# Finding the pressure that gives SrZr2PbO6 (Pmm2) a chosen minimum direct gap

The question is which pressure brings the minimum direct gap of SrZr2PbO6 (Pmm2) to 3.424 eV within 0.005 eV. It is answered by runs with PBE in VASP 6.6.1. Runs are possible only at 0, 2.5, 5 and 7.5 GPa.

The first run, at 0 GPa, gives 3.364 eV. The first run used a setting at one end of the range. Its value was too low. Only settings on one side remain. The next run uses 5 GPa. It gives 3.426 eV. The result is close enough to the target. No further runs are needed.